Among 10 crystals of space group P-3m1 that contain tin, the question is which has a minimum optical phonon frequency of 40.2 cm⁻¹, within 2.0 cm⁻¹. To answer it, candidates are calculated in turn with LDA in CP2K.

Values of the mean nearest-neighbour distance for all candidates, known from earlier calculations, are given here.

| candidate | mean nearest-neighbour distance (Å) |
|---|---|
| Al2CdSnO6 | 1.904 |
| SnPb2Te2S | 3.024 |
| Si5Sn | 2.371 |
| AgSn | 2.894 |
| TiSnS4 | 2.470 |
| GeSnTe4 | 2.953 |
| Sn6SeS5 | 2.856 |
| Ge3Sn | 2.463 |
| TiSnSe4 | 2.608 |
| ZnNiSn2 | 2.523 |

Within crystals of space group P-3m1 that contain tin, the minimum optical phonon frequency has mostly been lower where the mean nearest-neighbour distance is larger, according to earlier results. This rule, limited to crystals of space group P-3m1 that contain tin, steers the choice of candidates.

The first calculation, for TiSnSe4, gives a minimum optical phonon frequency of 26.3 cm⁻¹.

The value is too low. A smaller mean nearest-neighbour distance should help, so Ge3Sn (2.463 Å) is next. Its result is 40.3 cm⁻¹.

This is close enough to 40.2 cm⁻¹, so this crystal is the answer to the search.